### Finding the biaxial strain in the (0001) plane for a set density in MgSiAs2 (R-3m)

Here, rSCAN calculations in VASP locate the biaxial strain in the (0001) plane that gives MgSiAs2 (R-3m) a density of 4.42 g/cm³ to within 0.01 g/cm³. Runs are possible at 0, +1, +2 and +3 % only.

The first run, at 0 %, gives 4.48 g/cm³.

So far the result is too high, and stretching a crystal usually lowers its density. The next run therefore uses +2 % and yields 4.36 g/cm³.

A straight line through the two latest results meets the target near +1.0 %. The closest available setting is +1 %, which gives 4.42 g/cm³.

The value falls within the tolerance of the target, which ends the search.